We seek the strain along [001] under uniaxial stress that brings the mean nearest-neighbour distance of VMo3P4 (Pmm2) to 2.4324 Å. The tolerance is 0.0005 Å. Calculations use PBE in VASP. Calculations are available only at 0, +1, +2 and +3 %.

The first run, at 0 %, gives 2.4291 Å. The current result is too low. It is known that stretching a crystal usually moves its atoms apart. The search therefore moves to +2 %, which gives 2.4360 Å. The last two runs suggest, by a straight line, about +1.0 %. The closest setting we can use is +1 %. It yields 2.4325 Å. The result lies within the tolerance. The search ends after three runs.